Finding a target minimum direct gap among crystals that contain selenium

Among 10 crystals that contain selenium, one is sought whose minimum direct gap lies within 0.1 eV of 0.4 eV. Candidates are calculated one after the other, using HSEsol in VASP. The crystal structures had been relaxed with PBEsol before these calculations.

The mean atomic mass is available for all candidates before the search. The list follows.

| candidate | structure | mean atomic mass (u) |
|---|---|---|
| MgPbSeS | P3m1 | 85.63 |
| SrTiSeO2 | Pmm2 | 49.29 |
| SnPb5Se3S3 | Cm | 123.98 |
| MgZn3Se4 | Cm | 67.04 |
| Zn4SeS3 | P-43m | 54.58 |
| KGaSe2 | I-42d | 66.69 |
| ZnCd3SeS3 | R3m | 72.22 |
| BaSeO3 | P2_1/m | 52.86 |
| HfSnSe2S2 | C2 | 86.54 |
| ScPbSe2I | I-4m2 | 107.40 |

Earlier results for crystals that contain selenium show that a higher mean atomic mass mostly goes with a smaller minimum direct gap. This guides the choice of candidates. First candidate: Zn4SeS3, with a minimum direct gap of 3.0 eV. Too high. SnPb5Se3S3 is chosen next for its higher mean atomic mass of 123.98 u. The result is 0.4 eV. The search ends with this crystal, after two runs. Its result is within the tolerance.